This search looks for the biaxial strain in its plane at which the minimum direct gap of SiSnSe2S2 (single layer) hits 1.079 eV to within 0.007 eV, using r2SCAN as implemented in GPAW. Calculations can be done at 0, +1.5, +3 and +6 %, and at no other setting.

The first run, at 0 %, gives 1.092 eV. With the first run at an end of the range and its value too high, there is just one side left to search. Next in line is +3 %, giving 1.026 eV. With the target bracketed by the runs at 0 % and +3 %, +1.5 % is the natural next choice. It gives 1.057 eV. We stop here with no setting that works. The results for 0 % and +1.5 % lie on either side of 1.079 eV, and these two settings are next to each other, so there is nothing in between to try. Neither is within the tolerance. The closest is 0 %, giving 1.092 eV, and a straight line between the two results crosses the target at about +0.6 %.

All runs from the steps above are gathered here in order of execution.

```json
[
  {"strain (%)": 0, "minimum direct gap (eV)": 1.092},
  {"strain (%)": 3, "minimum direct gap (eV)": 1.026},
  {"strain (%)": 1.5, "minimum direct gap (eV)": 1.057}
]
```